Goal: among 14 films with (11-20) faces that contain germanium, find one whose electron affinity is 3.1 eV within 0.1 eV. Calculations use PBE in CP2K, one crystal at a time. The structures were relaxed beforehand with PBEsol. Here is the band gap of each candidate, taken from earlier calculations.

| candidate | crystal structure | film | band gap (eV) |
|---|---|---|---|
| TaGe2Sb(11-20) | R3m | 3.7 Å | 0.51 |
| Si2Ge5C(11-20) | P3m1 | 7.5 Å | 0.37 |
| GeSn2Te2S(11-20) | P3m1 | 6.3 Å | 0.35 |
| Hf2NiPtGe2(11-20) | R3m | 4.2 Å | 0.26 |
| Ge(11-20) | R-3 | 7.4 Å, H-capped | 1.05 |
| SiGe2C(11-20) | P3m1 | 7.0 Å | 0.27 |
| SnGeSiC(11-20) | P3m1 | 3.7 Å | 0.73 |
| Mg3Zn5Ge2O10(11-20) | – | 8 Å, Ge at the surface | 2.24 |
| ZnGeN2(11-20) | R3m | 8.0 Å | 0.43 |
| Mg4SiGe(11-20) | R-3m | 9.0 Å | 0.47 |
| SiGe(11-20) | R-3m | 3.9 Å, H-capped | 2.19 |
| Si3Ge(11-20) | R3m | 11.6 Å, H-capped | 1.07 |
| Si5Ge(11-20) | P3m1 | 5.8 Å, H-capped | 1.55 |
| SiGe3(11-20) | P3m1 | 5.9 Å, H-capped | 2.01 |

We use a trend from earlier results for films with (11-20) faces that contain germanium: where the band gap is larger, the electron affinity is mostly smaller. The search begins with SiGe2C(11-20). The result is 4.4 eV. Since the result is too high, the next candidate has a larger band gap: SiGe3(11-20), at 2.01 eV, giving 3.1 eV. This is the crystal we wanted. We stop here.